A search among crystals of space group Imm2 for a given Debye temperature

Which of 11 crystals of space group Imm2 has a Debye temperature of 241.8 K, within 10.0 K? The Debye temperature is calculated with PET-OMat-S in UPET, one candidate at a time. The table lists the mean nearest-neighbour distance of the candidates, as obtained in earlier calculations.

```
candidate  mean nearest-neighbour distance (Å)
Ti3MoCN                                   2.04
Al3SbAs2                                  2.52
InB2Sb2As                                 2.26
TaNbMoC3                                  2.20
AlGa2As2P                                 2.42
TaVC2                                     2.16
AlIn2Sb3                                  2.76
Zr2Ti2VN5                                 2.16
AlGa4AsP4                                 2.40
GaIn4As5                                  2.61
GaInBAs3                                  2.37
```

Among crystals of space group Imm2, those with a larger mean nearest-neighbour distance have mostly had a lower Debye temperature in earlier results, and the search uses this as a guide.

First, Al3SbAs2 is calculated. Its Debye temperature is 342.6 K. Too high. Moving to a larger mean nearest-neighbour distance, the next candidate is GaIn4As5 (2.61 Å), with a result of 245.2 K. The result agrees with the target of 241.8 K within the tolerance. The search ends with this crystal.